## Matching a target ionisation energy within sheets that contain tin

An ionisation energy of 6.08 eV, within 0.04 eV, is sought among 15 sheets that contain tin. The ionisation energy of each candidate is obtained separately from an r2SCAN+D3(BJ) calculation in GPAW 26.7.0.

Values of the band gap from earlier calculations are available for all candidates and are shown below.

```
candidate            form  band gap (eV)
SnO              4 layers           0.41
HfSn2Se5S    single layer           0.74
Hf4TiSnS12       2 layers           0.81
Hf2SnS6      single layer           1.45
TiSn2S6      single layer           0.93
GeSn3S8      single layer           1.51
PtSnS4           2 layers           1.25
ZrPtSn2Se8       2 layers           0.66
PtSnSe2S2        2 layers           1.32
TiSn2Se6     single layer           0.30
Hf2Sn2Se5S3  single layer           1.22
ZrSn3S8      single layer           1.14
SnS2         single layer           1.97
GeSnS4       single layer           1.74
GeSn3Se8     single layer           0.72
```

Earlier results for sheets that contain tin show that those with a larger band gap mostly have a higher ionisation energy, and this guides the choice of candidates. The calculation for ZrSn3S8, the first candidate, yields an ionisation energy of 6.97 eV. Since the result lies above the target, the next candidate should have a smaller band gap. The crystal SnO, with 0.41 eV, gives 4.29 eV. The last two results, taken on a straight line, point to a band gap of about 0.90 eV, so TiSn2S6 is chosen, whose band gap of 0.93 eV is closest among those left. It gives 6.76 eV. Following a straight line through the last two results, the target should lie at a band gap of about 0.79 eV. The nearest candidate still available is Hf4TiSnS12, with 0.81 eV, and it gives 6.70 eV. The value is too high, which points to a smaller band gap. The next choice, ZrPtSn2Se8 at 0.66 eV, yields 6.10 eV. This result lies within the tolerance, and the crystal is the one sought.